## Controlling the band gap of CdCl2 (R-3m) through the biaxial strain in the (0001) plane

The aim was to find the biaxial strain in the (0001) plane at which the band gap of CdCl2 (R-3m) reached 3.15 eV within 0.01 eV. This was determined from rev-vdW-DF2 calculations in VASP. The grid of settings comprised -1.5, -0.75, 0, +0.75 and +1.5 % only.

A first calculation was made at 0 % and gave 3.26 eV.
A second run was needed to determine the direction, because the value was too high. At +1.5 % it gave 3.15 eV.
This lay close enough to the target of 3.15 eV, and the search stopped after two runs.